### Finding the strain along [001] under uniaxial stress that gives GaIn5As5N (Cm) a target transverse strain

This search looks for the strain along [001] under uniaxial stress that brings the transverse strain of GaIn5As5N (Cm) to 0.51 %, to within 0.05 %, using PBEsol calculations in VASP 6.6.1. The set of permitted settings is limited to -1.5, -0.75, +0.75 and +1.5 %.

The search starts at +0.75 %, where the result is −0.26 %. −0.75 % is chosen next because the value is too low and a crystal that is stretched in one direction usually shrinks across it. The calculation returns 0.25 %.

Drawing a straight line through the last two results puts the target near −1.51 %. The next run uses −1.5 % and gives 0.51 %. With this result inside the tolerance, the workflow finishes after three runs.